**Picking a crystal by mean nearest-neighbour distance from crystals of space group C2 that contain germanium**

Target: a mean nearest-neighbour distance of 2.5424 Å (tolerance 0.0200 Å) among 8 crystals of space group C2 that contain germanium. I run PBE in GPAW 26.7.0 on one candidate after another. I already have the mean atomic mass for each of them:

\begin{tabular}{lr}
\hline
candidate & mean atomic mass (u) \\
\hline
ZrTaSi2Ge2 & 78.9 \\
HfTaSi2Ge2 & 93.5 \\
Ta2WSi4Ge2 & 89.3 \\
MgGeSn2N4 & 48.8 \\
K4Na4SiGe3As8 & 54.7 \\
Zr3Si2GeN8 & 36.8 \\
TiTaSi2Ge2 & 71.7 \\
Mg2Ge2As3P & 56.2 \\
\hline
\end{tabular}

In earlier results for crystals of space group C2 that contain germanium, mean atomic masses and mean nearest-neighbour distances mostly rise together, a higher mean atomic mass with a larger mean nearest-neighbour distance. That guides which candidate I try.

I start with Mg2Ge2As3P: 2.4548 Å. The result is too low. Next is ZrTaSi2Ge2, with a mean atomic mass of 78.9 u, which is higher. It gives 2.6471 Å. A straight line through the last two results puts the target at a mean atomic mass of about 66.5 u. Of the candidates left, TiTaSi2Ge2 is nearest (71.7 u), and it gives 2.5981 Å. Stopping the search. The rule I followed, together with the results so far, points to a mean atomic mass between 56.2 u and 71.7 u for the crystal I am after. I have no untried candidate in that window. Of everything I computed, TiTaSi2Ge2 came closest, at 2.5981 Å.